I wanted to find out which of 15 crystals that contain sulfur had a band gap of 0.88 eV, within 0.10 eV. The candidates were calculated one at a time with HSE06@PBE in GPAW. The atomic positions and cell shapes came from an earlier relaxation with LDA. The table below gives the mean atomic mass of every candidate, which was known before the search.

| candidate | mean atomic mass (u) |
|---|---|
| Al2GaInS6 (R3) | 43 |
| Al2CdS4 (I-4) | 42 |
| NaTaSeS (P-6m2) | 79 |
| Mg3SeS2 (P-3m1) | 36 |
| AlGa2InS6 (R3) | 47 |
| Cs4WSO6 (P3) | 70 |
| Pb2SeS (R-3m) | 131 |
| K2SnAs2S6 (P-3) | 49 |
| NaAg2PS4 (P-42c) | 50 |
| Zn2HgSeS2 (Cm) | 79 |
| ZrHfS4 (P-4m2) | 66 |
| Sr2ZrHfS2O4 (I4/m) | 57 |
| Cd2HgSeS2 (Cm) | 95 |
| Li2SO3 (Cc) | 16 |
| Mg3ZnS4 (P3m1) | 33 |

Since earlier results for crystals that contain sulfur mostly paired a higher mean atomic mass with a smaller band gap, this was used to decide which candidate to try.

I started with Mg3SeS2, which gave 3.04 eV.

This was too high, so a crystal with a higher mean atomic mass was chosen next: NaTaSeS, whose mean atomic mass was 79 u. It gave 0.94 eV.

This was the crystal that was being looked for, so the search ended.